Calculations with rev-vdW-DF2 in VASP 6.6.1 were used to find the biaxial strain in the (010) plane at which Pd2TeSe3 (Pc) has a density of 7.415 g/cm³, within 0.009 g/cm³. Only the settings -1.5, -0.75, 0, +0.75 and +1.5 % can be computed.

The starting point was 0 %, which gave 7.521 g/cm³.

So far the result is too high. It is known that stretching a crystal usually lowers its density. The search therefore moves to +1.5 %. There the value is 7.419 g/cm³. This meets the tolerance. In total, the search required two runs.